# Tuning the uniaxial stress of BeSe (zinc blende) through the strain along [111] under uniaxial stress

The task was to set the strain along [111] under uniaxial stress so that BeSe (zinc blende) had a uniaxial stress of -2.56 GPa, within 0.20 GPa. Calculations with PET-OMAD-S+D3(BJ) in UPET answered it. Runs were possible only at -1.5, -0.75, +0.75 and +1.5 %.

At +1.5 %, the first run gave 2.31 GPa. The current value was too high. The next step followed from the fact that more stretching needs more tensile stress. We chose -0.75 %. It gave -1.26 GPa. From the last two runs, a straight line gave about -1.57 %. We took -1.5 %, the closest available. It gave -2.49 GPa. This was within the tolerance. The search stopped.